Selecting from gallium-doped crystals by substitution energy

The goal is a substitution energy of 0.367 eV, within 0.040 eV. We test 12 gallium-doped crystals one by one, using PBE in VASP. Known values of distance to the site's neighbours from earlier calculations:

```
candidate,crystal structure,defect,mean distance to neighbours (Å)
Hf3Sb,P6_3/mmc,"Ga-doped, cell of 24 atoms",3.076
TiTaNbAl9,Fmm2,"Ga-doped, cell of 36 atoms",2.836
Mg5Zn3O8,C2/m,"Ga-doped, cell of 32 atoms",2.097
ZnCd2Te3,P3m1,"Ga-doped, cell of 24 atoms",2.849
YScInN3,Imm2,"Ga-doped, cell of 30 atoms",2.351
Al2Cu,I4/mcm,"Ga-doped, cell of 24 atoms",2.959
ZnHgSe2,P3m1,"Ga-doped, cell of 32 atoms",2.556
Ge3N4,P6_3/m,"Ga-doped, cell of 28 atoms",1.909
SiC,P6_3mc,"Ga-doped, cell of 48 atoms",2.008
ZnHgTeS,Pmm2,"Ga-doped, cell of 32 atoms",2.531
V6OsGe,Pm-3,"Ga-doped, cell of 32 atoms",2.686
AlNi,CsCl type,"Ga-doped, cell of 32 atoms",2.513
```

Earlier results for gallium-doped crystals show that a larger distance to the site's neighbours mostly goes with a lower substitution energy. This guides the choice.

1. A first calculation, for Ga-doped TiTaNbAl9, gives 0.018 eV.
2. Since the value is too low, we try Ga-doped V6OsGe. Its distance to the site's neighbours of 2.686 Å is smaller. The result is 0.390 eV.

The result is close enough to 0.367 eV, so this is the crystal looked for.